Which of 14 crystals with the Heusler structure has an elastic constant C12 of 241.7 GPa, within 7.0 GPa? The elastic constant C12 is calculated with PBE in GPAW, one candidate at a time.

From earlier calculations, the mean nearest-neighbour distance is already known for each candidate:

```
candidate  mean nearest-neighbour distance (Å)
AlRu2Mo                                 2.6477
LiMg2Ga                                 2.8968
VAlFe2                                  2.4763
MnFe2Si                                 2.4249
NbWMo2                                  2.7671
Al2CoPt                                 2.5905
Sr2LaIn                                 3.6753
LiMg2Hg                                 2.9421
ZrCu2Au                                 2.7337
LiPd2Sn                                 2.7505
AlNi2W                                  2.5605
LiCrRu2                                 2.5249
AlNi2Mo                                 2.5582
Ta2CoMo                                 2.7336
```

Earlier results for crystals with the Heusler structure show that those with a larger mean nearest-neighbour distance mostly have a lower elastic constant C12, and this guides the choice.

The first candidate is LiMg2Hg, with an elastic constant C12 of 35.2 GPa. Since the result is too low, we pick a crystal with a smaller mean nearest-neighbour distance, namely VAlFe2 (2.4763 Å), and get 126.9 GPa. Too low. A smaller mean nearest-neighbour distance is needed, so MnFe2Si (2.4249 Å) is next, giving 237.3 GPa. The search among the candidates therefore ends with this crystal, whose result lies within the tolerance.